At what biaxial strain in the (001) plane does the volume per atom of CoCu3Ag (I4mm) reach 12.948 Å³, within 0.006 Å³? We answer this with PET-OMat-S calculations in UPET. We can carry out calculations at -0.8, 0, +0.8 and +1.6 %, and at no other settings.

The first run, at 0 %, gives 12.866 Å³. So far the result is too low, and stretching a crystal usually gives it more volume. That points to +1.6 %, which gives 12.949 Å³.

This is close enough to 12.948 Å³, and the search ends after two runs. By interpolation, the value 12.948 Å³ itself lies at about +1.581 %.